Using WC in ABINIT, we calculate the minimum direct gap of one candidate at a time, looking among 8 crystals that contain caesium for one that gives 5.7 eV within 0.2 eV.

We already have the mean atomic mass for all the candidates, as listed here.

```
candidate                   mean atomic mass (u)
CsF (rock salt)                            75.95
Cs2PdBr6 (Fm-3m)                           94.63
CsAu (CsCl type)                          164.94
CsPbBr3 (cubic perovskite)                115.96
CsGeI3 (cubic perovskite)                 117.25
CsPbI3 (cubic perovskite)                 144.16
CsMgF3 (cubic perovskite)                  42.84
CsBr2F (P4/mmm)                            77.93
```

When we look at earlier results for crystals that contain caesium, a higher mean atomic mass tends to go with a smaller minimum direct gap. That gives us a sensible way to choose. Starting with CsPbBr3, we get a minimum direct gap of 1.5 eV. To bring the value up toward the target, we try CsF, with a lower mean atomic mass of 75.95 u. The result is 5.7 eV. This lies within the tolerance, so the search ends with this crystal.